Search over strain along [001] under uniaxial stress for a set band gap of Mg2SiO4 (spinel)

The task is to find the strain along [001] under uniaxial stress for which the band gap of Mg2SiO4 (spinel) equals 6.829 eV, allowing 0.009 eV. Runs are done with HSE06@PBE in GPAW 26.7.0. Before these runs the structures were relaxed with a different method, PBEsol. We are restricted to 0, +0.8, +1.6 and +2.4 %. Any other setting cannot be run.

Starting at 0 % gives 6.943 eV. An end setting was used first and its value is too high. Only one side is left to search, and +1.6 % comes next, with 6.828 eV. This is close enough to 6.829 eV, so the search ends here, after two runs.